The task in this exercise is to find the biaxial strain in the (001) plane that brings the minimum direct gap of Al5As4P (I-4) to 2.05 eV, to within 0.03 eV, using r2SCAN+D4 as implemented in VASP 6.6.1. All geometries come from an earlier relaxation with PBEsol. Calculations are available only at the following settings: -4.5, -3, -1.5 and 0 %.

We begin at 0 % and obtain 2.24 eV.

Here the first result is too high, and it came from an extreme setting. That leaves settings on one side only. Taking −3 % next, we obtain 1.89 eV.

Next, a straight line through the two latest points suggests about −1.6 %. The nearest available choice, −1.5 %, yields 2.07 eV.

Since this result is within the tolerance of the target, no further run is needed.

Below, the runs just described are set out in the order they were performed.

```
strain (%)  minimum direct gap (eV)
0                              2.24
−3                             1.89
−1.5                           2.07
```